This search covers 8 crystals of space group R-3m that contain phosphorus and targets a mean nearest-neighbour distance of 2.2915 Å within 0.0100 Å. The mean nearest-neighbour distance is calculated for each candidate in turn, with PBE+D3(BJ) in CP2K.

Each candidate's mean atomic mass is already available, as shown below.

| candidate | mean atomic mass (u) |
|---|---|
| P5Cl2 | 32 |
| BP | 21 |
| Ca2PI | 60 |
| GaP | 50 |
| P5I2 | 58 |
| P5Br2 | 45 |
| InP | 73 |
| AlP | 29 |

Since earlier results for crystals of space group R-3m that contain phosphorus mostly pair a higher mean atomic mass with a larger mean nearest-neighbour distance, we choose candidates accordingly. The first result, for P5Cl2, is 2.4414 Å. To bring the value down, the search moves to a lower mean atomic mass and takes BP (21 u), which gives 1.8555 Å. Drawing a straight line through the latest two results gives a mean atomic mass of about 29 u. We calculate AlP (29 u) and obtain 2.3009 Å. With this result the crystal meets the target of 2.2915 Å, and we stop after three runs.